The question was at which strain along [110] under uniaxial stress the transverse strain of V2Se8I (I422) reaches −0.35 %, within 0.03 %. I answered it with PET-MAD-S 1.6 calculations in UPET 0.3.1. For the setting itself, the options are limited to -1.5, -0.75, +0.75 and +1.5 %.

First I tried −0.75 % and got 0.14 %.

With the current value too high, and given that a crystal that is stretched in one direction usually shrinks across it, the sensible next step was +1.5 %. It produced −0.33 %.

With −0.33 % at +1.5 %, the target of −0.35 % is reached, in two runs altogether.